## Finding a crystal with a set effective electron mass among crystals that contain aluminium

Which of these 14 crystals that contain aluminium has an effective electron mass of 0.64 mₑ, within 0.05 mₑ? To answer that, the candidates were calculated one at a time with PBEsol in Quantum ESPRESSO 7.5. The table below lists the band gap for each candidate, as known from earlier calculations.

| candidate | band gap (eV) |
|---|---|
| YAl2InN4 (C2/m) | 1.897 |
| Al4Cu2AsPSe4 (C222) | 0.770 |
| Mg6ScAl2GaO12 (Pm) | 3.190 |
| Al6AsP5 (P-4m2) | 1.296 |
| Al4AsP3 (I-42m) | 1.276 |
| Al2AgAuO4 (C2/m) | 1.018 |
| Cs3AlO3 (P2_1/c) | 2.563 |
| Ba3Al3SiGe2H3 (R3) | 0.632 |
| Al3In2As4P (Imm2) | 0.980 |
| YSc2AlO6 (R-3) | 4.404 |
| ScAl2Ga3N6 (P31m) | 2.726 |
| Y2ScAl2GaN6 (C2) | 1.000 |
| KAlC2O6 (R-3) | 4.691 |
| YAlN2 (C2) | 1.864 |

A helpful pattern from earlier work on crystals that contain aluminium is that those with a larger band gap mostly have a larger effective electron mass. We can use that to decide which candidate to try. For the first run I took Y2ScAl2GaN6, and the result is 0.37 mₑ. The value is too low. Going to a larger band gap leads to YAlN2 at 1.864 eV, which gives 0.67 mₑ. This crystal is the answer, since its result is within the tolerance of the target.